## What biaxial strain in the (001) plane gives LiI (rock salt) the wanted in-plane stress

Aim of these runs: find the biaxial strain in the (001) plane at which the in-plane stress of LiI (rock salt) comes to −0.97 GPa within 0.08 GPa. Method: LDA, program: GPAW 26.7.0. Runs are possible at -1.5, -0.75, +0.75 and +1.5 % only, so I have to work with those points.

I start at −0.75 %, which gives −0.44 GPa. More stretching needs more tensile stress. With the current value too high, that points me to −1.5 %, and the run there gives −0.92 GPa. The result matches the target of −0.97 GPa closely enough, so I end the search.